Among 10 crystals that contain indium, we look for one whose effective electron mass comes to 0.363 mₑ, with a tolerance of 0.010 mₑ. We compute the effective electron mass candidate by candidate, using PBE+D3 in SIESTA. The calculations use crystal structures that we relax beforehand with PBEsol.

Each candidate's minimum direct gap is known from earlier calculations. The values are as follows.

```
candidate   structure  minimum direct gap (eV)
AlInO3            R3c                      2.5
Ga4InN5          R-3m                      1.0
AlGaIn2Sb4        I-4                      0.3
Al2GaInSb4         Cm                      0.5
AlInHgTe4         I-4                      1.2
Al2In3As5        Imm2                      0.6
Al3InO6            R3                      3.8
AlGaInN3         P2_1                      1.9
Al2Ga2InP5       Imm2                      1.4
AlInCdO4          R3m                      1.1
```

Among crystals that contain indium, a larger minimum direct gap mostly goes with a larger effective electron mass, according to earlier results. This guides which candidate I pick next.

We begin the search with Al2In3As5. Its effective electron mass comes out as 0.046 mₑ. With the result below the target, we turn to a larger minimum direct gap. The candidate Al3InO6 has a minimum direct gap of 3.8 eV and gives 0.362 mₑ. The search stops here, after two runs, because this crystal meets the target closely enough.